Searching crystals of space group C222 for a wanted mean nearest-neighbour distance

Here we ask which of 11 crystals of space group C222 comes within 0.0500 Å of a mean nearest-neighbour distance of 1.5886 Å. Calculations with SevenNet-l3i5 in SevenNet 0.13.0 are run for one candidate after another. The mean atomic mass of the candidates is already available and is listed here.

| candidate | mean atomic mass (u) |
|---|---|
| HfSi3O8 | 32.6 |
| ZnBe2F6 | 21.9 |
| ZrMo3Si8 | 50.3 |
| Zr3TiO8 | 37.5 |
| Ti3TaSi8 | 45.8 |
| AuSn2Sb2 | 135.6 |
| AuHgSn8 | 134.7 |
| AuHgGe8 | 97.9 |
| YCoNi3B | 55.8 |
| ZrHfRu2O8 | 50.0 |
| Sn2CO6 | 38.4 |

Earlier results for crystals of space group C222 show that those with a higher mean atomic mass mostly have a larger mean nearest-neighbour distance as well. We use this to guide the choice among the candidates.

We begin with ZrMo3Si8, which gives 2.5540 Å. The result is above the target. We therefore move to a lower mean atomic mass and try HfSi3O8 (32.6 u), which gives 1.8150 Å. From a straight line through the previous two results, the target should sit at a mean atomic mass near 27.2 u. The best match left is ZnBe2F6, whose mean atomic mass is 21.9 u, and it gives 1.5974 Å. That makes this crystal the one we wanted, and the search is done.